## Finding the pressure at which Si5C7 (Amm2) reaches a target volume per atom

We look for the pressure that brings the volume per atom of Si5C7 (Amm2) to 11.87 Å³ (tolerance 0.04 Å³), using LDA in CP2K 2026.2. Runs are possible only at 0, 0.5, 1, 1.5 and 2 GPa.

A run at 0 GPa opens the search with 12.73 Å³. The current result is too high. It is known that pressure lowers the volume per atom. This points to 0.5 GPa, which gives 12.48 Å³. A linear estimate places the target at about 1.72 GPa. Since 1.5 GPa is the nearest available setting, the next run uses it and gives 12.07 Å³. A straight line through the last two runs reaches the target near 1.99 GPa. The nearest available setting is 2 GPa, which gives 11.86 Å³. The result is close enough to the target of 11.87 Å³. The search stops here.

In order of execution, the runs are as follows.

```
pressure (GPa)  volume per atom (Å³)
0                              12.73
0.5                            12.48
1.5                            12.07
2                              11.86
```